The question addressed here is which of 13 crystals that contain indium has a maximum zone-centre phonon frequency without LO shift of 530.83 cm⁻¹, within 20.00 cm⁻¹. The maximum zone-centre phonon frequency without LO shift is calculated with PET-OMat-S in UPET for one candidate at a time.

The table below lists the candidates together with their mean atomic mass, which is already known.

| candidate | structure | mean atomic mass (u) |
|---|---|---|
| In4Ni3Sn | P4mm | 94 |
| GaIn3Sb4 | Cm | 113 |
| Mn2In2N3Cl3 | P-6m2 | 49 |
| YSc2In2N5 | I4mm | 48 |
| InAu4Sn2Sb | I4/mmm | 158 |
| AlGa4In3Sb8 | Pm | 102 |
| In3BP4 | Pm | 60 |
| InCu2Ag | F-43m | 87 |
| In2Au | antifluorite | 142 |
| InBSbP | P3m1 | 70 |
| Al2In3Sb4As | R3m | 96 |
| Mn3Ga2InNi6 | P-3m1 | 64 |
| Sc2InN3 | Immm | 41 |

Previous results for crystals that contain indium suggest an opposing trend: where the mean atomic mass is higher, the maximum zone-centre phonon frequency without LO shift is mostly lower, and the search draws on this.

The search begins with AlGa4In3Sb8, whose maximum zone-centre phonon frequency without LO shift comes out as 289.53 cm⁻¹.

Because the value is below the target, Mn3Ga2InNi6 is tried next, since its mean atomic mass of 64 u is lower. It returns 258.01 cm⁻¹.

Against the rule of thumb, Mn3Ga2InNi6 takes the value further from the target, so the mean atomic mass evidently does not decide the outcome on its own. The search goes on from here. With the value too low, the next choice is Sc2InN3, which has a lower mean atomic mass of 41 u and gives 533.26 cm⁻¹.

With this result, the crystal in question is identified as the one that was sought, after three runs in total.